Biaxial strain in the (001) plane as a control on the band gap of BiI (C2/m)

We search for the biaxial strain in the (001) plane that brings the band gap of BiI (C2/m) to 0.598 eV within 0.010 eV, using PBE+D3(BJ) in VASP. Runs are available at 0, +1.5, +3 and +4.5 % and at no other setting.

At +1.5 %, the first calculation yields 0.495 eV.
The first value falls below the target, and a single run leaves the direction open. A run at +3 % gives 0.403 eV.
A straight line through the two latest points meets the target near -0.2 %. At 0 %, the closest available setting, we obtain 0.592 eV.
The value is close enough to the target, so the search concludes after three runs.